Search over pressure for the lattice parameter a of MgO (rock salt)

Search over pressure for MgO (rock salt). Target lattice parameter a: 4.207 Å ± 0.002 Å. Method PET-OMAD-S, program UPET 0.3.1. We can compute at 0, 1.5, 3 and 6 GPa, and at no setting in between.

The first calculation, at 0 GPa, returns 4.218 Å. As pressure usually shortens the lattice parameters, a value that is too high calls for a step toward 1.5 GPa. That run gives 4.206 Å. The target is met within tolerance after two runs. No further runs.